A search for a given effective electron mass among crystals of 5 elements

In this exercise, the effective electron mass of 12 crystals of 5 elements is calculated one at a time with RPBE in GPAW until one comes within 0.04 mₑ of 0.30 mₑ. The crystal structures were relaxed beforehand with PBE, a different method from the one used for these values.

Earlier calculations give the band gap of each candidate, listed in the table below.

| candidate | structure | band gap (eV) |
|---|---|---|
| BaSrTiSnO6 | Pmm2 | 2.5 |
| Li2Al2SiGe3O12 | P1 | 3.8 |
| Ge8Sn4Te8Se3S | P3m1 | 0.6 |
| CsYCdTe2Se | Cmcm | 1.7 |
| HfSiGe2N4O2 | P1 | 3.0 |
| CaMgWMoO8 | I-4 | 3.1 |
| Li2Sc2SiGe3O12 | P1 | 4.0 |
| Li2In2SiGe3O12 | P1 | 2.8 |
| Li2Ga2SiGe3O12 | P1 | 3.2 |
| Ge8Sn4Te8SeS3 | P3m1 | 0.6 |
| NaLiTaNbO6 | R3 | 3.2 |
| YScAlInN4 | Cm | 1.5 |

Earlier results for crystals of 5 elements show that those with a larger band gap mostly have a larger effective electron mass, and this guides the choice.

1. Starting with HfSiGe2N4O2, the result is 0.45 mₑ.
2. The result is too high, so the search moves to a smaller band gap. For Li2In2SiGe3O12, with 2.8 eV, the value is 0.38 mₑ.
3. Too high. A smaller band gap is needed, so BaSrTiSnO6 (2.5 eV) is next, giving 0.55 mₑ.
4. For BaSrTiSnO6, the value moved the wrong way. The band gap alone does not decide the outcome, so we keep going. With the value above the target, YScAlInN4 is chosen for its smaller band gap of 1.5 eV. It yields 0.44 mₑ.
5. Since the result is too high, we pick a crystal with a smaller band gap, namely Ge8Sn4Te8Se3S (0.6 eV), and get 0.29 mₑ.

This crystal matches the target of 0.30 mₑ within the tolerance, so it is the one we were looking for.